The question is at what biaxial strain in the (11-20) plane the in-plane stress of AgPd (P3m1) reaches 1.9 GPa, to within 0.4 GPa. It is answered by calculations with EAM in LAMMPS. The set-up allows -2.4, -1.2, +1.2 and +2.4 % only, so any answer has to come from one of these.

At -2.4 % the calculation returns -3.9 GPa. Current result too low. Physically, more stretching needs more tensile stress. That points towards +1.2 %, which returns 2.1 GPa. This meets the target of 1.9 GPa to within the tolerance, and the search ends. An interpolation between the runs suggests that 1.9 GPa itself would come at roughly +1.08 %.